The task is to find, among 12 crystals of space group I4/mmm, one with a volume per atom of 17.5 Å³ within 0.4 Å³. Candidates are calculated one after another using optB88-vdW in SIESTA.

We already know the mean atomic mass of all the candidates. The values are listed below.

```
candidate  mean atomic mass (u)
NiCu2Ag                      73
BaFe2As2                     80
BaCu2As2                     83
Na5In3O4                     44
In                          115
SrCo2Ge2                     70
Cd2Pd                       110
NbSi2                        50
WSi2                         80
LuNi2B2C                     54
ZrHf2C3                      81
Cd3Se2S                      88
```

For crystals of space group I4/mmm, previous calculations suggest that the mean atomic mass and the volume per atom tend to rise together. We choose the next candidate on that basis. Our first candidate, BaCu2As2, gives 21.1 Å³. This is too high, so the next candidate should have a lower mean atomic mass: SrCo2Ge2, with 70 u. It gives 17.7 Å³. This crystal meets the requirement, so no further candidates need to be checked.